I want to know at which biaxial strain in the (0001) plane the band gap of Mo2TeSeS2 (P3m1) comes to 0.95 eV, within 0.01 eV. To find out, I run HSE03 calculations in VASP. All structures come from an earlier relaxation with r2SCAN+D3(BJ). The settings at which I am able to carry out runs are -3, -2, -1 and 0 %.

I begin at 0 %, which gives 0.77 eV. My first run used a setting at the end of the range, and its value came out too low. Only settings on one side remain, so I try −2 % next, which gives 0.95 eV. That is close enough to the target of 0.95 eV, and I stop after two runs.